Dependence of the transverse strain of ZnGa2In2CuO8 (Pm) on strain along [010] under uniaxial stress

This section determines the strain along [010] under uniaxial stress at which the transverse strain of ZnGa2In2CuO8 (Pm) reaches −0.36 %, within 0.08 %, using r2SCAN calculations in VASP 6.6.1. Calculations are available only at the settings -2, -1, +1 and +2 %.

At −1 %, the initial run gives 0.39 %. It is known that a crystal that is stretched in one direction usually shrinks across it. As the result so far is too high, the search moves to +1 %, where the value is −0.40 %. The result therefore matches the target of −0.36 % within the tolerance, and no further runs are needed.